Find the biaxial strain in the (001) plane for which the band gap of PtSnS4 (P2/m) equals 0.75 eV, within 0.01 eV. The calculations use PBE+D3(BJ) and run in VASP. The allowed settings are -2, -1, 0, +1 and +2 %. We cannot run a calculation at any other setting.

The first run is at 0 %. It gives 0.72 eV. The value falls short of the target. A second point is needed to see the trend. At +2 % we get 0.80 eV.

A straight line through the last two runs reaches the target at about +0.8 %. The nearest setting available is +1 %. It gives 0.76 eV. This is within the tolerance, so the search ends.